## Exercise: the biaxial strain in the (110) plane that gives Mn2AlGaGe2 (P4mm) a chosen density

At what biaxial strain in the (110) plane is the density of Mn2AlGaGe2 (P4mm) equal to 6.899 g/cm³, within 0.009 g/cm³? We answer with PBEsol runs in GPAW 26.7.0. The search is restricted to -2.4, -1.6, -0.8 and 0 %, since no other settings can be run.

Start at -1.6 %: the result is 6.847 g/cm³.

Because stretching a crystal usually lowers its density, a result that is too low calls for -2.4 % next. It gives 6.897 g/cm³. This matches 6.899 g/cm³ within the tolerance, which ends the search.